### The volume per atom of HfTa3Si4 (Pmm2) and the pressure needed to reach a given value

For HfTa3Si4 (Pmm2), we look for the pressure that brings the volume per atom to 16.05 Å³, allowing a deviation of 0.05 Å³, and we do so by running PBE calculations in GPAW. Here the choice is limited: a run can be performed at 0, 2.5, 5, 7.5 and 10 GPa, and at no other setting.

The search opens with a run at 0 GPa, which gives 16.56 Å³. To correct a value that is too high, we use the fact that pressure lowers the volume per atom. It points to 5 GPa as the next setting, for which we find 16.07 Å³. Since this is within the tolerance of the target, the search ends at this point.